This protocol describes a search for the pressure at which the density of VBO4 (I-4) equals 2.59 g/cm³ within 0.03 g/cm³. All runs use PBE in CP2K 2026.2. Each run must use one of the settings 0, 2, 4 and 6 GPa. Other settings are not available.

The first run, at 0 GPa, gives 2.32 g/cm³. Known from physics: pressure raises the density. With the current value too low, the search moves to 4 GPa and obtains 2.80 g/cm³. The last two runs, joined by a straight line, point to roughly 2.2 GPa. At 2 GPa, the nearest setting available, the result is 2.59 g/cm³. With this, the target of 2.59 g/cm³ is met within the tolerance, and the search stops.